We want the share of Se replaced by S at which HfTeSe (single layer) has a mean nearest-neighbour distance of 2.641 Å. A deviation of up to 0.004 Å is acceptable. The calculations use PET-OMAD-S in UPET 0.3.1. Runs are available only at 0, 25, 50, 75 and 100 %.

The first run, at 75 %, gives 2.650 Å. Too high so far. We cannot yet tell which way to move. The second run, at 25 %, yields 2.681 Å. A straight line through the last two runs reaches the target at about 90 %. The nearest available setting is 100 %. It gives 2.641 Å. The target was 2.641 Å. This result lies within the tolerance, so we stop after three runs.